We have 9 crystals of space group P3m1 that contain nitrogen and want one with a formation energy of -0.307 eV/atom, give or take 0.050 eV/atom. The formation energy is calculated with LDA, using CP2K 2026.2, for one crystal at a time.

From earlier calculations we already know the mean nearest-neighbour distance of every candidate. These values are collected in the following table.

```json
[
  {"candidate": "Al3SbAsN", "mean nearest-neighbour distance (Å)": 2.2061},
  {"candidate": "AlB3Sb2N2", "mean nearest-neighbour distance (Å)": 1.9680},
  {"candidate": "Al2GaB3N6", "mean nearest-neighbour distance (Å)": 1.6489},
  {"candidate": "Ga3In3As2N4", "mean nearest-neighbour distance (Å)": 2.1435},
  {"candidate": "InB5P3N3", "mean nearest-neighbour distance (Å)": 1.7788},
  {"candidate": "Al3P2N", "mean nearest-neighbour distance (Å)": 2.1124},
  {"candidate": "In3AsPN", "mean nearest-neighbour distance (Å)": 2.3617},
  {"candidate": "YAl4BN6", "mean nearest-neighbour distance (Å)": 1.8232},
  {"candidate": "Ga2PN", "mean nearest-neighbour distance (Å)": 2.0547}
]
```

For crystals of space group P3m1 that contain nitrogen, earlier results give a useful rule: the mean nearest-neighbour distance and the formation energy mostly rise together, so a larger mean nearest-neighbour distance points to a higher formation energy. We let this guide the search. The first candidate is Ga3In3As2N4, and its formation energy comes out as -0.108 eV/atom. Too high. We therefore choose Ga2PN, with a smaller mean nearest-neighbour distance of 2.0547 Å, and obtain -0.338 eV/atom. So this crystal fits the target within the tolerance, and we stop here.